The goal is a density of 8.81 g/cm³, within 0.10 g/cm³, and the candidates are 13 crystals that contain platinum. Calculations with r2SCAN+D3(BJ) in GPAW are done for one candidate at a time. The following table gives the mean atomic mass of every candidate. These values are known beforehand.

<table>
<tr><th>candidate</th><th>structure</th><th>mean atomic mass (u)</th></tr>
<tr><td>PtSnSe2S2</td><td>P2/m</td><td>89.31</td></tr>
<tr><td>PtSeS</td><td>P3m1</td><td>102.04</td></tr>
<tr><td>PtSnSe4</td><td>P-3m1</td><td>104.95</td></tr>
<tr><td>Zr2PtS6</td><td>P-31m</td><td>63.32</td></tr>
<tr><td>PtSnSe3S</td><td>P3m1</td><td>97.13</td></tr>
<tr><td>TaPt2Se6</td><td>C2/m</td><td>116.10</td></tr>
<tr><td>TiPtTe4</td><td>P2/m</td><td>125.56</td></tr>
<tr><td>PdPtTeS</td><td>R3m</td><td>115.29</td></tr>
<tr><td>TaPt2Te3Se3</td><td>P3m1</td><td>132.31</td></tr>
<tr><td>PtTeS</td><td>P3m1</td><td>118.25</td></tr>
<tr><td>Tl2Pt4Bi3I3</td><td>Cm</td><td>183.06</td></tr>
<tr><td>TiPtTeSe3</td><td>Pm</td><td>101.24</td></tr>
<tr><td>Pt2TeSeS2</td><td>P3m1</td><td>110.14</td></tr>
</table>

In earlier results for crystals that contain platinum, the mean atomic mass and the density mostly rise together, so that a higher mean atomic mass tends to mean a higher density. The candidates are picked with this in mind.

First, PdPtTeS is calculated, giving 9.72 g/cm³. Since the value is too high, the next choice is PtSnSe3S, with a lower mean atomic mass of 97.13 u. The result is 7.01 g/cm³. A linear estimate puts the target at a mean atomic mass of about 109.19 u. Of the remaining crystals, Pt2TeSeS2 comes closest with 110.14 u, and its calculation gives 8.87 g/cm³. The result lies within the tolerance, which makes this the crystal the search set out to find.